**Searching crystals of three elements for a target elastic constant C13**

This memo tracks a search through 12 crystals of three elements for an elastic constant C13 of 33 GPa, within 5 GPa. Each candidate is run separately with PBE in VASP. The volume per atom for each candidate is already known from earlier calculations:

\begin{tabular}{lr}
\hline
candidate & volume per atom (Å³) \\
\hline
TaNbSi (P3m1) & 17.73 \\
NiCuSn (I4/mmm) & 15.17 \\
Ta2VC3 (P-3m1) & 10.54 \\
MgSiO3 (R32) & 8.92 \\
Ga3AlN4 (P3m1) & 11.48 \\
TiAlCu2 (P4/mmm) & 14.08 \\
Co3PdSi4 (R3) & 11.72 \\
ScAsO4 (I-4) & 23.10 \\
NaMgSb (P4/nmm) & 27.84 \\
Nb2WMo2 (I4/mmm) & 16.67 \\
TaSi3C4 (P3m1) & 11.46 \\
Zr4CoAu (I422) & 19.82 \\
\hline
\end{tabular}

Among crystals of three elements, those with a larger volume per atom mostly have a lower elastic constant C13, judging by earlier results. That shapes which candidate we try.

The first candidate is MgSiO3, and its elastic constant C13 comes out at 96 GPa. Above target, so on to NiCuSn, where the volume per atom is larger (15.17 Å³). It gives 94 GPa. Too high. Next is ScAsO4, whose volume per atom is larger at 23.10 Å³, and it gives 10 GPa. A straight line through the last two results puts the target at a volume per atom of about 20.93 Å³. Of the crystals left, Zr4CoAu comes nearest, at 19.82 Å³, and it gives 90 GPa. That wraps up the search. Going by the results so far and the rule we used to guide it, the crystal we want should have a volume per atom between 19.82 Å³ and 23.10 Å³, but none of the untried candidates falls in that range. The closest result was ScAsO4's, at 10 GPa.